The aim of this search is an effective hole mass of 0.180 mₑ within 0.020 mₑ among 11 crystals of space group Cm. The effective hole mass of each candidate was calculated individually with PBEsol in GPAW 26.7.0. For reference, the candidates and their minimum direct gap, known from earlier calculations, are:

```
candidate,minimum direct gap (eV)
Al2In2BAs5,0.350
Zn2CdHgTe4,0.455
ScAlN2,1.635
Si13Ge,0.653
YSc2In2N5,1.333
Zn2CdHgS4,0.841
BeCd4Te3Se2,0.637
CsAuBr2Cl,0.334
AlGa3SbAs3,0.348
AlGa3In2P6,1.179
MgCd2HgSe4,0.549
```

I picked the next candidate using a trend seen in earlier results for crystals of space group Cm, where those with a larger minimum direct gap mostly also have a larger effective hole mass.

The first candidate is BeCd4Te3Se2, whose effective hole mass comes out as 0.203 mₑ. Because this is too high, I picked MgCd2HgSe4 next, with a smaller minimum direct gap (0.549 eV). The calculation yields 0.174 mₑ. With this result, the crystal meets the target value 0.180 mₑ, and no further candidates were needed.